A crystal with a minimum direct gap of 4.7 eV, within a tolerance of 0.1 eV, is sought among 8 crystals of space group P3m1. Calculations are performed one crystal at a time, with PBEsol+SOC in GPAW. All structures were relaxed beforehand with PBE, and these geometries were kept for the present calculations. Known values of the mean atomic mass for all candidates are given in the following table.

| candidate | mean atomic mass (u) |
|---|---|
| GaInN2 | 53.1 |
| InBN2 | 38.4 |
| TiSiC2 | 25.0 |
| AlBN2 | 16.5 |
| Si5Ge | 35.5 |
| ZrSiC2 | 35.8 |
| HfSiC2 | 57.6 |
| ScBN2 | 20.9 |

The choice of candidates is guided by earlier results for crystals of space group P3m1, in which a higher mean atomic mass mostly goes with a smaller minimum direct gap.

The search begins with InBN2, giving 0.3 eV. As the last result is too low, AlBN2, with a lower mean atomic mass (16.5 u), was calculated next and gave 4.7 eV. The result lies within the tolerance, and the crystal is taken as the one that was looked for.